## Screening crystals of four elements by band gap: a guide for beginners

In this example we have 10 crystals of four elements and want to find one whose band gap is 0.60 eV, within 0.09 eV. The band gap is calculated for one candidate at a time, using PBE+D3(BJ) in VASP. It is important to know that the atomic positions and cell shapes came from an earlier relaxation with PBEsol.

The table below gives the mean atomic mass of each candidate, a value we already know before the search begins.

```
candidate    structure  mean atomic mass (u)
MgZnCd2O4         P3m1                    47
AlGa2In2As5        R3m                    77
ZnCdSiO4          Imma                    39
K5AuI2O2          Pbam                    68
Cs2LiAsI6       P4/mmm                   111
InSbAsP           Pmm2                    86
ZnCdGeO4          Imma                    45
K2PNO6              Pm                    22
Ba8Bi4H2O       I4/mmm                   130
ZnCdSnO4          Imma                    51
```

We can let earlier results guide the search. Among crystals of four elements, those with a higher mean atomic mass have mostly shown a smaller band gap.

Our first choice is ZnCdGeO4. Its band gap turns out to be 0.70 eV. This is too high, so we next try a crystal with a higher mean atomic mass: ZnCdSnO4, whose mean atomic mass is 51 u. It gives 0.56 eV. So this is the crystal we were looking for, with a result close enough to 0.60 eV. The search took two runs.